I want the share of Se replaced by Te at which MgZnSe2 (R3m) has a lattice parameter c of 20.5879 Å, to within 0.0800 Å. The runs are PBEsol calculations in the unnamed plane-wave code. My calculations are restricted to 0, 25, 50, 75 and 100 %, so the answer has to come from those runs.

First run at 75 %: 21.4565 Å. The value is above the target, but one point is not enough to know which way to go. At 100 % I get 21.8051 Å. The last step went the wrong way. At 50 %, on the opposite side, I get 21.1434 Å.

The linear estimate from the last two runs is about 8 %. Nearest setting available: 0 %. Result: 20.1103 Å. From a straight line through the last two runs the target should lie at about 23 %. At 25 %, the closest I can use, I get 20.6328 Å. The run at 25 % gives 20.6328 Å, which meets the target. I stop here after five runs.